Selecting from films with (100) faces that contain oxygen by electron affinity

This search identifies, among 13 films with (100) faces that contain oxygen, a crystal whose electron affinity equals 3.5 eV within 0.1 eV, calculating one candidate at a time (LDA, CP2K). Geometries come from an earlier relaxation with PBEsol.

From earlier calculations, the candidates have the following band gaps:

```
candidate	crystal structure	film	band gap (eV)
Mg4ZnO5(100)	C2/m	4.3 Å	0.37
SiGeN2O(100)	P2_1	4.8 Å	2.75
ZrTiO4(100)	C2/m	18.2 Å	3.22
TiGeO4(100)	Cmmm	9.6 Å	0.93
Na3VO4(100)	I-42m	5.0 Å	2.61
ScGaO3(100)	C2/m	12.5 Å	3.44
Ga2O3(100)	–	12 Å, Ga at the surface	2.07
CdSO4(100)	Pmn2_1	6.5 Å	2.87
Zr3S2O4(100)	–	8 Å, S at the surface	1.21
TiO2(100)	P4_2/mnm	6.9 Å	2.03
Ga3InO6(100)	–	12 Å, In at the surface	2.04
AlGa3O6(100)	–	12 Å, Al at the surface	2.43
MgSiO3(100)	C2/m	6.2 Å	4.88
```

The choice is guided by earlier results for films with (100) faces that contain oxygen: those with a larger band gap mostly have a smaller electron affinity.

For TiO2(100), the first candidate, the electron affinity is 6.0 eV. The value is too high. MgSiO3(100), with a larger band gap (4.88 eV), gives 3.3 eV. The value is too low. ScGaO3(100), with a smaller band gap (3.44 eV), gives 3.4 eV. With this result, the crystal matching 3.5 eV is found.